### Biaxial strain in the (110) plane required for a target mean nearest-neighbour distance in AlP (zinc blende)

Target: a mean nearest-neighbour distance of 2.3686 Å for AlP (zinc blende), within 0.0030 Å. Variable: biaxial strain in the (110) plane. Method: PBE in CP2K. Runs are available only at -2.4, -1.2, 0, +1.2 and +2.4 %.

The search begins at 0 %, with a result of 2.3862 Å.

The last result was too high. Given that stretching a crystal usually moves its atoms apart, −1.2 % is chosen next. It yields 2.3665 Å.

The target is 2.3686 Å, and this result is within tolerance. The search ends after two runs.

By interpolation, the value 2.3686 Å is reached at about −1.07 %.